Selection of crystals that contain gallium by transverse speed of sound

Calculations with PET-OMat-S in UPET 0.3.1 are used to search 10 crystals that contain gallium for a transverse speed of sound of 3.668 km/s, within 0.100 km/s. One candidate is calculated at a time. The following table summarises the mean nearest-neighbour distance of the candidates, taken from earlier calculations.

```
candidate              mean nearest-neighbour distance (Å)
AlGaAg2Te4 (Pc)                                       2.70
Al2GaP2N (Cm)                                         2.09
Al3Ga3AsP5 (P1)                                       2.39
MgMn6AlGa2As3 (P-6m2)                                 2.56
Al3GaIn4As8 (I-4m2)                                   2.54
Al4GaIr5 (P4/mmm)                                     2.61
GaAuTe2 (R3m)                                         2.70
AgGaS2 (I-42d)                                        2.38
Cr4GaIn (P4/nmm)                                      2.51
Y4Sc3GaN8 (P2/m)                                      2.30
```

Within crystals that contain gallium, earlier results show a lower transverse speed of sound for most of those with a larger mean nearest-neighbour distance. This serves as a guide in choosing among the candidates. The search begins with Y4Sc3GaN8. Its transverse speed of sound is calculated as 4.338 km/s. Since the result exceeds the target, the next candidate should have a larger mean nearest-neighbour distance. This is Al3Ga3AsP5 (2.39 Å), which gives 3.726 km/s. The search is therefore complete, with this crystal as the result after two runs.